Which of the crystals of three elements has the wanted effective hole mass

Which of 9 crystals of three elements has an effective hole mass of 0.69 mₑ, to within 0.05 mₑ? I answer it with WC in FLEUR, one candidate after another. The geometries are those relaxed with PBE, a separate step with another method. We already have the minimum direct gap for every candidate from earlier calculations. They are:

```
candidate	structure	minimum direct gap (eV)
GeSn3O8	Cmmm	0.53
ZnCdTe2	P3m1	0.50
RbPbBr3	cubic perovskite	1.66
Zn4HgS5	R3m	0.71
YAlN2	R-3m	2.06
CdPb2Se3	P-3m1	0.48
LuBiO3	P3m1	1.83
LuAlO3	R3c	5.06
ZnSiN2	R-3m	2.66
```

I let earlier results for crystals of three elements guide the choice. In those, the effective hole mass is mostly larger where the minimum direct gap is larger. My first calculation is for ZnCdTe2 and gives 0.15 mₑ. The value is too low. Next is LuBiO3, with a larger minimum direct gap of 1.83 eV, and it gives 0.55 mₑ. A straight line through the last two results puts the target at a minimum direct gap of about 2.30 eV. Of the crystals left, YAlN2 comes nearest (2.06 eV), and it gives 0.48 mₑ. The result for YAlN2 moves away from the target, against the rule of thumb, so the minimum direct gap is not all that counts. Since the result lies below the target, I pick ZnSiN2, whose minimum direct gap is larger at 2.66 eV. It gives 0.67 mₑ. This lies within the tolerance, so the search ends with this crystal after four runs.